Target: an electron affinity of 4.644 eV, within 0.100 eV. Candidates: 11 films with (110) faces. Method: PBE in VASP, one candidate at a time. The crystal structures were relaxed with PBEsol before these calculations. For each candidate, the band gap is known from earlier calculations. The table shows these values.

```
candidate      crystal structure                     film  band gap (eV)
TaBO4(110)              I4_1/amd                   13.2 Å           3.39
BN(110)                        –    8 Å, B at the surface           2.45
CaHF(110)           half-Heusler                    9.5 Å           3.82
ZnS(110)             zinc blende                   15.1 Å           2.40
HgTe(110)            zinc blende                    4.6 Å           1.30
SrF2(110)               fluorite                   10.2 Å           5.49
AlSb(110)            zinc blende                    8.7 Å           0.69
InN(110)             zinc blende                    8.8 Å           0.47
Mg2As2O7(110)               C2/m                   15.3 Å           3.45
BaS(110)                       –  11 Å, Ba at the surface           1.61
SrTe(110)              rock salt                   11.7 Å           1.39
```

For films with (110) faces, earlier results link the two properties. Those with a larger band gap mostly have a smaller electron affinity. The next candidate is chosen on this basis. First candidate: ZnS(110). Result: 3.611 eV. This falls short. The next candidate, HgTe(110), has a smaller band gap of 1.30 eV. Its result is 3.646 eV. This is too low. So a crystal with a smaller band gap is next: InN(110), with 0.47 eV. It gives 4.707 eV. This is the crystal the search looked for.